Which of 9 crystals of four elements has a minimum direct gap of 3.090 eV, within 0.080 eV? The candidates are calculated one by one with LDA in ABINIT.

Earlier calculations provide the formation energy for each candidate, as given in the following table.

```
candidate,structure,formation energy (eV/atom)
AlGa2In3N6,P31m,-0.590
Li2TaSbO6,R3,-2.518
ScAl2Ga3N6,P31m,-1.318
SrZr2PbO6,Fm-3m,-3.173
ZrTiGe2O6,I4mm,-2.515
BaSrHf2O6,P4/mmm,-3.783
ZrTiPb2O6,P4mm,-2.700
ScAl2In3N6,P31m,-0.961
Sc2AlIn3N6,P31m,-1.028
```

In earlier results for crystals of four elements, the formation energy and the minimum direct gap mostly move in opposite directions: a higher formation energy goes with a smaller minimum direct gap. This is used to select candidates.

A first calculation for AlGa2In3N6 yields 0.766 eV.

With the value too low, SrZr2PbO6 is chosen next for its lower formation energy of -3.173 eV/atom. Its result is 3.139 eV.

This crystal is therefore the one sought, and the search ends.